**Search over share of Ag replaced by Pt for the lattice parameter b of Ag2Au (C2/c)**

At which share of Ag replaced by Pt does Ag2Au (C2/c) have a lattice parameter b of 8.5191 Å, within 0.0040 Å? To be answered by EAM calculations in LAMMPS. Runs are available only at 0, 25, 50, 75 and 100 %.

Start at 75 %. Result: 8.4251 Å. Below target, direction unknown from one point. Second run at 50 % gives 8.5168 Å. This is within the tolerance around the target of 8.5191 Å, so the search ends here after two runs.